Search for the share of Cl replaced by Br that gives AcClO (P4/nmm) the wanted volume per atom

Calculations with r2SCAN (unnamed code) were used to establish which share of Cl replaced by Br brings the volume per atom of AcClO (P4/nmm) to 23.51 Å³, with a tolerance of 0.10 Å³. Runs are restricted to 0, 25, 50, 75 and 100 %.

The search begins at 0 %, where the result is 21.57 Å³. At the outermost setting the value already fell short of the target, which leaves settings on one side only. Of these, 50 % is run next, with a result of 22.60 Å³. From a straight line through the two most recent results, the target should be met at roughly 94 %. At 100 %, the nearest available setting, the result is 23.50 Å³. With this value inside the tolerance, the search is complete.